Here we search for the biaxial strain in the (001) plane that gives SrTe (rock salt) a minimum direct gap of 3.244 eV, with a tolerance of 0.004 eV, by running HSE06@PBE calculations in GPAW 26.7.0. The geometry of each crystal comes from an earlier relaxation with PBEsol, a separate method. Runs are available at -1.6, -0.8, 0, +0.8 and +1.6 % and at no other settings.

Starting at +1.6 %, the calculation returns 3.251 eV.

The value from the first run, made at the end of the range, is too high. The remaining settings all lie on one side, so +0.8 % comes next. It yields 3.241 eV.

This result is close enough to the target, so the search stops after two runs.